Out of 12 crystals of space group I-4m2, which has a maximum zone-centre phonon frequency without LO shift of 830.7 cm⁻¹, within 20.0 cm⁻¹? I computed candidates one after another with LDA in VASP.

Each candidate's bulk modulus, from earlier calculations:

<table>
<tr><th>candidate</th><th>bulk modulus (GPa)</th></tr>
<tr><td>In3AsP2</td><td>67.04</td></tr>
<tr><td>In3As2P</td><td>63.27</td></tr>
<tr><td>HfSiO4</td><td>223.65</td></tr>
<tr><td>TaAl2Ni</td><td>171.47</td></tr>
<tr><td>Hg3SeS2</td><td>63.58</td></tr>
<tr><td>GaIn2As3</td><td>63.67</td></tr>
<tr><td>Si5Sn</td><td>83.94</td></tr>
<tr><td>YTaSi2O8</td><td>231.53</td></tr>
<tr><td>Al3Sb2As</td><td>61.29</td></tr>
<tr><td>TiSi2C3</td><td>206.48</td></tr>
<tr><td>ScTaO4</td><td>187.64</td></tr>
<tr><td>Si2Pb3C</td><td>60.85</td></tr>
</table>

The choice uses a trend from earlier results for crystals of space group I-4m2: where the bulk modulus is higher, the maximum zone-centre phonon frequency without LO shift is mostly higher too.

1. I started with Al3Sb2As. Its maximum zone-centre phonon frequency without LO shift comes out as 353.9 cm⁻¹.
2. As the value fell short of the target, ScTaO4, whose bulk modulus is higher at 187.64 GPa, was calculated next and gave 688.4 cm⁻¹.
3. Fell short. Next, HfSiO4, whose bulk modulus is higher at 223.65 GPa, gives 822.0 cm⁻¹.

It matches 830.7 cm⁻¹, which ends the search after three runs.